Finding a crystal with a chosen volume per atom among crystals that contain sulfur

This section records a search among 9 crystals that contain sulfur for one with a volume per atom of 14.30 Å³, with a tolerance of 0.50 Å³. Candidates are calculated one after another with SevenNet-0 using SevenNet. Known values of mean atomic mass for the candidates are as follows.

| candidate | mean atomic mass (u) |
|---|---|
| V4GaS8 (F-43m) | 40.8 |
| GeBi2Te3S (Imm2) | 129.3 |
| TaNb3S8 (P2/m) | 59.7 |
| Cd3Hg3Se2S4 (Cm) | 102.1 |
| Cd5TeSe2S2 (I-4m2) | 91.2 |
| YCu3S3 (R-3) | 53.7 |
| Zn4PbS5 (R3m) | 62.9 |
| Sc2SO2 (I4/mmm) | 30.8 |
| ZnHgS2 (R-3m) | 82.5 |

For crystals that contain sulfur, previous results indicate that the mean atomic mass and the volume per atom tend to rise together, a higher mean atomic mass mostly accompanying a larger volume per atom. The next candidate is chosen with this in mind.

The search starts with Cd3Hg3Se2S4, which gives 27.90 Å³. Since the result exceeds the target, Sc2SO2 is chosen next for its lower mean atomic mass of 30.8 u. Its value is 14.21 Å³. Being within the tolerance, this crystal satisfies the search, and no further candidates are examined.